## Which of the crystals that contain oxygen has the wanted mean nearest-neighbour distance

To find which of 10 crystals that contain oxygen comes within 0.040 Å of a mean nearest-neighbour distance of 2.061 Å, I ran SevenNet-l3i5+D3(BJ) in SevenNet 0.13.0 for one candidate at a time.

The table gives the known mean atomic mass of each candidate.

| candidate | structure | mean atomic mass (u) |
|---|---|---|
| BiIO | P4/nmm | 117 |
| GeO2 | P6_222 | 35 |
| SrZrAl2O6 | R32 | 33 |
| Si2GeSnO8 | C2 | 31 |
| Ba2ZrHfO6 | P4/mmm | 64 |
| ZrIn2PbO6 | R32 | 62 |
| HfTiPb2O6 | Pmm2 | 74 |
| Sc2AlBiO6 | P-6m2 | 42 |
| Sr4P2O | I4/mmm | 61 |
| ZrSiGe2O8 | Cmm2 | 33 |

Among crystals that contain oxygen, a higher mean atomic mass has mostly gone with a larger mean nearest-neighbour distance in earlier results. That guided the choice here. First candidate: BiIO, giving 2.689 Å. The result is above the target, so I took HfTiPb2O6, with a lower mean atomic mass of 74 u. It gives 2.056 Å. This crystal is the one being sought, so the search ends after two runs.